### Tuning the pressure to reach a chosen lattice parameter c in B6AsN5 (R32)

The goal is a lattice parameter c of 18.178 Å for B6AsN5 (R32), within 0.080 Å. We look for the pressure that gives it. The runs use rev-vdW-DF2 in VASP 6.6.1. Nothing between the listed points is computed. The available settings are 0, 1.5, 3 and 4.5 GPa.

Start with 0 GPa. The value comes out at 19.792 Å. The value came out too high. What we know is that pressure usually shortens the lattice parameters. So 1.5 GPa is the sensible next step. It gives 19.072 Å. From a straight line through the last two runs, the target sits at roughly 3.4 GPa. Running at 3 GPa, the closest option, gives 18.562 Å. Use the last two points for a linear estimate. That gives about 4.1 GPa. The available setting nearest to it is 4.5 GPa, with 18.164 Å. This meets the target 18.178 Å within the tolerance. No more runs are needed.